Question: which of 11 crystals that contain manganese reaches a maximum zone-centre phonon frequency without LO shift of 643.91 cm⁻¹, within 20.00 cm⁻¹? I answer it one calculation at a time, with PET-OMat-S in UPET 0.3.1. The mean atomic mass is known in advance for all candidates:

| candidate | mean atomic mass (u) |
|---|---|
| Cs2MnTlF6 (Fm-3m) | 63.9 |
| MgMnAs2 (R3m) | 57.3 |
| NbMn (Cmmm) | 73.9 |
| KMnIrAs2 (I-4m2) | 87.2 |
| MnFe (CsCl type) | 55.4 |
| MnCoNi2 (P3m1) | 57.8 |
| MnNi4Ge3 (Im-3m) | 63.4 |
| MnFeC2O6 (R-3) | 23.1 |
| Mn2Al4NiAg (Pmmm) | 48.0 |
| MnNi2Ge (Heusler) | 61.2 |
| Mn2Ni2N (Cmmm) | 48.3 |

My choice follows earlier results for crystals that contain manganese, in which the maximum zone-centre phonon frequency without LO shift is mostly lower where the mean atomic mass is higher. I begin with NbMn and get a maximum zone-centre phonon frequency without LO shift of 258.16 cm⁻¹. Below target. The next choice is MnFe, with a lower mean atomic mass of 55.4 u, giving 259.78 cm⁻¹. Too low a result was obtained, and the next candidate, MnFeC2O6, was picked for its lower mean atomic mass of 23.1 u. Its result is 1372.34 cm⁻¹. A straight line through the last two results puts the target at a mean atomic mass of about 44.2 u. Of those left, Mn2Al4NiAg comes nearest, at 48.0 u. It gives 372.56 cm⁻¹. I made four runs in total and found nothing. Judging by those results and the search rule, the wanted mean atomic mass lies between 23.1 u and 48.0 u. I have no untried candidate there. The closest I got was 372.56 cm⁻¹, for Mn2Al4NiAg.